# Search among crystals of space group I4mm for a given c-axis product of resistivity and mean free path

The aim was to find which of 10 crystals of space group I4mm had a c-axis product of resistivity and mean free path of 19.998 ×10⁻¹⁶ Ω m², within 0.800 ×10⁻¹⁶ Ω m². The c-axis product of resistivity and mean free path was calculated with PBEsol in GPAW, one candidate at a time. The volume per atom of each candidate was known from earlier calculations and is listed in the table below.

```
candidate  volume per atom (Å³)
CdRhGe3                   18.19
BaAuSi2Ge                 21.00
LaIrGe3                   19.58
LaFeGe3                   18.35
LaRhGe3                   19.44
SrPdGe3                   20.27
SrNiGe3                   18.64
TaWMo                     16.12
AlCoCu                    11.60
AlWMo                     15.31
```

In earlier results for crystals of space group I4mm, those with a larger volume per atom had mostly shown a larger c-axis product of resistivity and mean free path. The candidates were selected on this basis.

1. Calculation began with LaIrGe3, whose c-axis product of resistivity and mean free path came out at 17.761 ×10⁻¹⁶ Ω m².
2. Since the value was below the target, the search moved to a larger volume per atom with SrPdGe3, at 20.27 Å³, which gave 20.397 ×10⁻¹⁶ Ω m².

With this result, the crystal that had been sought was found after two runs.